### The electron affinity of MnBiSbTe4 (single layer) as a function of biaxial strain in its plane

At what biaxial strain in its plane is the electron affinity of MnBiSbTe4 (single layer) equal to 4.202 eV, within 0.030 eV? We settle this with PBE+U calculations in Quantum ESPRESSO 7.5. The crystal structures had been relaxed beforehand, using PBE. Only the settings 0, +1.2, +2.4 and +3.6 % can actually be computed here.

At 0 %, the first result is 4.016 eV. We started at the edge of the range and landed too low. From here the search can only go one way, so we try +2.4 %. This gives 4.366 eV. A linear estimate from the last two points puts the target near +1.3 %, so we run at +1.2 %, the closest setting, and get 4.197 eV. That meets the target, so we stop after three runs.

The table below lists all the runs described above, in the order they were made.

```
strain (%)	electron affinity (eV)
0	4.016
2.4	4.366
1.2	4.197
```